The aim is to find, among 10 crystals that contain silver, one whose minimum direct gap equals 0.815 eV within 0.060 eV. Candidates are calculated one at a time with TASK, using VASP. All structures used here were relaxed beforehand with HSE06. The table below gives the known mean atomic mass for every candidate.

| candidate | structure | mean atomic mass (u) |
|---|---|---|
| ScAgO2 | R-3m | 46.2 |
| ZnAg2SnS4 | I-4 | 66.0 |
| MgInAgSe3 | Cm | 80.7 |
| CaInAgSe3 | Cm | 83.3 |
| Al2Ag2TeSe3 | C2 | 79.3 |
| AgGaS2 | I-42d | 60.4 |
| In2Ag2TeSe3 | C2 | 101.2 |
| VAg3Te4 | P-43m | 110.6 |
| CaAg2S2 | P-3m1 | 64.0 |
| Ga2Ag2TeSe3 | C2 | 90.0 |

Earlier results for crystals that contain silver link a higher mean atomic mass to a smaller minimum direct gap in most cases, and the candidates are chosen accordingly. The first candidate is MgInAgSe3, with a calculated minimum direct gap of 1.432 eV. To lower the result, we select Ga2Ag2TeSe3, with a higher mean atomic mass of 90.0 u. Its value is 1.400 eV. Being above the target, the result calls for a higher mean atomic mass. The next candidate, In2Ag2TeSe3 at 101.2 u, gives 1.025 eV. The linear estimate from the last two results places the target near a mean atomic mass of 107.5 u. The closest remaining candidate is VAg3Te4, at 110.6 u, which yields 0.856 eV. The search is thus complete after four runs, with this crystal as the result.